I looked among 12 crystals that contain titanium for a density of 11.49 g/cm³, within 0.30 g/cm³. The density was calculated for one candidate after another, with PBEsol in VASP. I already had the mean atomic mass for each candidate, as given below.

| candidate | structure | mean atomic mass (u) |
|---|---|---|
| Ti2Ta2NbVC6 | Amm2 | 56.13 |
| Ti7Ir | Pm-3 | 65.91 |
| HfTi2N2O | I4mm | 53.04 |
| ScTiN2 | P-3m1 | 30.21 |
| TiTaAl2 | Cmmm | 70.70 |
| ZrTi2GeO8 | Pm | 32.30 |
| TiNbAl10 | P312 | 34.22 |
| MgTiPtO4 | Imma | 47.32 |
| Hf2Ti2WC5 | R3m | 69.66 |
| Ti2CuW2 | Cm | 105.39 |
| TiTaCrN3 | P-3m1 | 53.81 |
| Zr2Hf3TiN6 | P2/m | 70.82 |

For crystals that contain titanium, earlier results indicate that a higher mean atomic mass mostly goes with a higher density, and I chose the candidates with this in mind. My first calculation was for TiTaAl2. The result is 7.32 g/cm³. Since the result is too low, the next candidate has a higher mean atomic mass. I chose Ti2CuW2 (105.39 u), which gives 11.60 g/cm³. So this is the crystal that the search was meant to find, reached after two runs.